This example shows how to search for the share of Ti replaced by Ta that brings the lattice parameter a of BaTiO3 (cubic perovskite) to 3.9700 Å, within 0.0050 Å. Each run is a PBEsol calculation in the unnamed plane-wave code. Runs are possible at 0, 33.3, 66.7 and 100 %, and at no other settings in between or beyond these.

The first run, at 66.7 %, gives 4.0427 Å. That is too high, and a single run cannot tell us which way to go, so we make a second run at 33.3 %. It gives 4.0090 Å. The direction was right and the step too small, so we try 0 % next. It gives 3.9698 Å. That is close enough to the target of 3.9700 Å, and we can stop. An interpolation between the runs suggests that exactly 3.9700 Å lies at about 0.2 %.